# Tuning the lattice parameter a of NaF (rock salt) by share of F replaced by H

The question is: what share of F replaced by H brings the lattice parameter a of NaF (rock salt) to 4.6711 Å, to within 0.0070 Å? The calculations use PBEsol in Quantum ESPRESSO 7.5. The available settings are 0, 25, 50, 75 and 100 %. Values between them cannot be run.

Run 1 is at 50 % and gives 4.7070 Å.

The value is above the target. With only one run we cannot tell which way to move, so we try 100 %. The result is 4.7921 Å.

A linear estimate from the last two runs puts the target near 29 %. We use the closest available setting, 25 %. It gives 4.6736 Å.

The result meets the target of 4.6711 Å within the tolerance. The search stops here.

For reference, the runs described so far are given below in the order of calculation.

| share replaced (%) | a (Å) |
|---|---|
| 50 | 4.7070 |
| 100 | 4.7921 |
| 25 | 4.6736 |